Search over strain along [0001] under uniaxial stress for a target uniaxial stress in Cd4Te2SeS (P3m1)

Objective: a uniaxial stress of 0.5 GPa ± 0.1 GPa for Cd4Te2SeS (P3m1), reached by adjusting the strain along [0001] under uniaxial stress. Method: PBEsol, run in VASP 6.6.1. The search is confined to -2, -1, +1 and +2 %, since runs are possible at these settings only.

The first run, at +2 %, gives 1.1 GPa.

The result so far is too high, and more stretching needs more tensile stress. On that basis the search continues with +1 %, which returns 0.5 GPa. The search ends here, since the result is close enough to the target. Total: two runs.